Finding the pressure that gives CuSbF4 (Cmmm) a chosen lattice parameter b

The aim here is to find the pressure at which the lattice parameter b of CuSbF4 (Cmmm) comes to 6.4501 Å, within 0.0300 Å. Each step is an LDA calculation run in CP2K. Calculations are available only at 0, 3, 6 and 12 GPa, so the answer has to be one of these settings.

We begin at 0 GPa and obtain 6.8909 Å.

3 GPa is the next choice: the value is too high, and pressure usually shortens the lattice parameters. It yields 6.6701 Å.

A linear estimate based on the last two results gives about 6.0 GPa. The closest setting available is 6 GPa, and there the result is 6.4621 Å.

The result is therefore acceptable and no further runs are needed.